Selection from crystals that contain neodymium on the basis of formation energy

We require a crystal, from 12 crystals that contain neodymium, whose formation energy is −2.7717 eV/atom (tolerance 0.1000 eV/atom). Each candidate is calculated in turn with the unnamed code at the PBEsol level. Values of volume per atom from earlier calculations are available for all candidates and are given here.

| candidate | volume per atom (Å³) |
|---|---|
| PaBa2NdO6 (Fm-3m) | 17.4 |
| NdCdPd (P-62m) | 22.2 |
| NdSmZn2 (Heusler) | 23.5 |
| NdFeAsO (P4/nmm) | 15.4 |
| Nd2GaAu2Bi (P-6m2) | 24.0 |
| NdSm (NiAs type) | 32.2 |
| Nd2TeS2 (P-3m1) | 27.1 |
| Nd2MnO4 (Fmmm) | 12.6 |
| Li2NdSm (Heusler) | 28.0 |
| CaNdMg4 (F-43m) | 27.4 |
| NdBC (I4mm) | 15.3 |
| Nd2CoO4 (Fmmm) | 12.1 |

Among crystals that contain neodymium, a larger volume per atom has generally gone with a higher formation energy in earlier results, and the search is steered accordingly.

We began with CaNdMg4, which gives −0.0840 eV/atom. Since the value is too high, the search moves to a smaller volume per atom and takes Nd2MnO4 (12.6 Å³), which yields −2.7589 eV/atom. That matches the target of −2.7717 eV/atom, so this is the crystal being looked for.